The search covers 15 crystals that contain aluminium, with the aim of finding a band gap of 2.224 eV (tolerance 0.300 eV). Candidates were calculated one after another with PBE0 in VASP 6.6.1. Atomic positions and cell parameters were taken from earlier relaxations with PBE+D3(BJ).

The mean atomic mass of each candidate, known beforehand, is listed below.

| candidate | structure | mean atomic mass (u) |
|---|---|---|
| Al2TeSe | R3m | 65 |
| LiAlBr4 | Cmmm | 59 |
| AlHO2 | Pnnm | 15 |
| Al2PN | R3m | 25 |
| AlHO2 | Pmmn | 15 |
| AlH4NF4 | I4/mcm | 12 |
| Al8Te2Se3S3 | P3m1 | 50 |
| Al2SeS | R3m | 41 |
| Al2S3 | P-3m1 | 30 |
| Al4Te2SeS | P3m1 | 59 |
| AlHO2 | Pmn2_1 | 15 |
| AlAuTeSe | Pmm2 | 108 |
| AlB2PN2 | P-6m2 | 18 |
| AlHO2 | Pnma | 15 |
| AlBAsN | P-6m2 | 32 |

Among crystals that contain aluminium, a higher mean atomic mass has mostly gone with a smaller band gap in earlier results, and the selection was made accordingly. The calculation for LiAlBr4, taken first, yields 4.306 eV. To lower the result, a candidate with a higher mean atomic mass was selected: Al2TeSe, with 65 u. It gives 2.096 eV. This crystal meets the criterion, and the search stops here.